I want to know at what biaxial strain in the (010) plane the mean nearest-neighbour distance of Ni3Ag2PdSn2 (Pm) comes to 2.6878 Å, within 0.0010 Å, and I determine this from SevenNet-0 calculations run in SevenNet 0.13.0. The settings open to me are -0.75, 0, +0.75 and +1.5 %. Nothing in between can be run.

The first run, at 0 %, gives 2.6765 Å. The value so far is too low. Since stretching a crystal usually moves its atoms apart, I moved to +1.5 %, which gave 2.6882 Å. The result is within tolerance of the target, so no further runs are needed. Total: two runs. If I interpolate between the runs, 2.6878 Å itself would fall at about +1.449 %.